Among 11 crystals of space group R-3m, one is to be found whose band gap equals 2.3 eV within a tolerance of 0.1 eV. The candidates are calculated one after another, with r2SCAN in GPAW 26.7.0. All structures used here had been relaxed beforehand, with PBEsol. Below, each candidate is listed together with its known mean atomic mass.

```json
[
  {"candidate": "Ag2Ge2O3", "mean atomic mass (u)": 58},
  {"candidate": "NaYS2", "mean atomic mass (u)": 44},
  {"candidate": "CsLuCl4", "mean atomic mass (u)": 75},
  {"candidate": "LiAgF2", "mean atomic mass (u)": 38},
  {"candidate": "CuSbTe2", "mean atomic mass (u)": 110},
  {"candidate": "Fe6CuSn4", "mean atomic mass (u)": 79},
  {"candidate": "RbYS2", "mean atomic mass (u)": 60},
  {"candidate": "KYS2", "mean atomic mass (u)": 48},
  {"candidate": "KBiS2", "mean atomic mass (u)": 78},
  {"candidate": "AuPt", "mean atomic mass (u)": 196},
  {"candidate": "KYTe2", "mean atomic mass (u)": 96}
]
```

The selection is guided by earlier results for crystals of space group R-3m, in which a higher mean atomic mass mostly accompanies a smaller band gap. KBiS2 is calculated first. The result is 1.8 eV. A value below the target calls for a crystal with a lower mean atomic mass. The choice falls on Ag2Ge2O3 (58 u), which yields 1.2 eV. The rule of thumb is not followed by Ag2Ge2O3, whose result lies further from the target. Factors other than the mean atomic mass must therefore play a part, and the search is continued. Since the result falls short of the target, the next candidate should have a lower mean atomic mass. LiAgF2 is chosen (38 u), and 2.2 eV is obtained. Since the target of 2.3 eV is met within the tolerance, this crystal is taken as the answer.